Target density of states near the Fermi level among crystals that contain iridium

Among 10 crystals that contain iridium, we look for one with a density of states near the Fermi level of 0.26 states/eV per atom within 0.02 states/eV per atom. The density of states near the Fermi level is calculated for one candidate at a time with rSCAN in VASP. The geometries used here come from an earlier relaxation with PBEsol.

The mean atomic mass is available for all candidates and appears in the following table.

```
candidate,structure,mean atomic mass (u)
Hf2NiIr,P4/mmm,152
PtIrSi,half-Heusler,138
NiPdIr2Ge4,Pm,105
PdIrGe,P6_3/mmc,124
CoIr3Ru2,Amm2,140
NiIrGe,P6_3/mmc,108
CoIrGe,P6_3/mmc,108
Al3NiIrRu,P4mm,72
SrYIr4C4,F222,99
PtIr3Ge4,Pm,133
```

Earlier results for crystals that contain iridium show that those with a higher mean atomic mass mostly have a higher density of states near the Fermi level. This guides the choice among the candidates.

Starting with CoIrGe, the result is 0.65 states/eV per atom. This result is too high, so the next candidate should have a lower mean atomic mass. It is Al3NiIrRu, with a mean atomic mass of 72 u, and gives 0.26 states/eV per atom. This value is within the tolerance. The search ends with this crystal, after two runs.